The question here is which of 12 crystals of space group I4mm has a formation energy of -2.59 eV/atom, within 0.08 eV/atom. The formation energy is calculated with r2SCAN in the unnamed plane-wave code, one candidate at a time.

We already have the mean nearest-neighbour distance of each candidate from earlier calculations. I have listed them here:

| candidate | mean nearest-neighbour distance (Å) |
|---|---|
| Ti3TaGe2 | 2.6295 |
| SrCuGe3 | 2.6366 |
| Cs4Ca4SbAs2P | 3.2353 |
| Zr3HfSi4Se2S2 | 2.6352 |
| Cs2PbI5Br | 3.1952 |
| HfTiPb2O6 | 2.0513 |
| GaBiTeO2 | 2.3543 |
| Y2BiSb3Br2O8 | 2.3198 |
| Ti3NbGe2 | 2.6406 |
| KNa2AgO2 | 2.2040 |
| TaNbO5 | 1.9045 |
| La4Sn3PbO4 | 2.6337 |

For crystals of space group I4mm, earlier results suggest that the mean nearest-neighbour distance and the formation energy mostly rise together: a larger mean nearest-neighbour distance tends to mean a higher formation energy. I chose the candidates with this in mind.

1. The first calculation, for SrCuGe3, gave -0.34 eV/atom.
2. That is too high, so the next candidate has a smaller mean nearest-neighbour distance: TaNbO5, with 1.9045 Å. It gave -2.82 eV/atom.
3. A straight line through the last two results puts the target at a mean nearest-neighbour distance of about 1.9724 Å. Of the candidates left, HfTiPb2O6 comes nearest, at 2.0513 Å, and it gave -2.64 eV/atom.

With -2.64 eV/atom, HfTiPb2O6 meets the target of -2.59 eV/atom. In all, this took three runs.